**Tuning the lattice parameter c of Ga3PN2 (P6_3mc) through the pressure**

Using MACE 0.3.16 and MACE-MPA-0, we look for the pressure at which the calculated lattice parameter c of Ga3PN2 (P6_3mc) equals 17.087 Å, allowing a deviation of 0.020 Å. The set of possible settings is fixed: runs can be made at 0, 1.5, 3 and 6 GPa, but not at any other value.

At 0 GPa, where we start, the calculation gives 17.270 Å. Since the value is too high and pressure usually shortens the lattice parameters, there is no need to test settings on the other side. The next run, at 1.5 GPa, produces 17.180 Å.

A straight line through the last two runs reaches the target at about 3.1 GPa. The nearest available setting is 3 GPa, and it gives 17.101 Å. That is close enough to the target of 17.087 Å, and the search stops after three runs.